Selecting among crystals that contain aluminium by band gap

For 12 crystals that contain aluminium, the band gap is calculated with PBE+D4 in CP2K, candidate by candidate, until one reaches 1.518 eV within 0.100 eV. A prior relaxation with PBE provided the crystal structures for these calculations. Each candidate's mean atomic mass is available in advance and appears in the table below.

| candidate | mean atomic mass (u) |
|---|---|
| AlGaO3 (C2/m) | 28.94 |
| AlGa2As3 (P3m1) | 65.20 |
| AlCu (Pmmn) | 45.26 |
| AlN (wurtzite) | 20.49 |
| Al3As2P (I-4m2) | 43.63 |
| GaAlAs2 (P3m1) | 61.64 |
| Al6SbAsP4 (Cm) | 40.21 |
| Al3As2P (Imm2) | 43.63 |
| Al3Ga3SbAs5 (P3m1) | 65.54 |
| AlInHgSe2O2 (C2) | 76.05 |
| Al2GaAs3 (Cm) | 58.08 |
| Al5Ga4In3As12 (P1) | 69.06 |

Earlier results for crystals that contain aluminium show that those with a higher mean atomic mass mostly have a smaller band gap. The search uses this to choose the next candidate.

The search starts with AlN, which gives 4.133 eV. The result lies above the target. Next is Al2GaAs3, whose mean atomic mass of 58.08 u is higher, and the calculation gives 1.063 eV. The result is too low, so the next candidate has a lower mean atomic mass: Al3As2P (I-4m2), with 43.63 u. It gives 1.609 eV. The value meets the target 1.518 eV within the tolerance, so this crystal is the result of the search.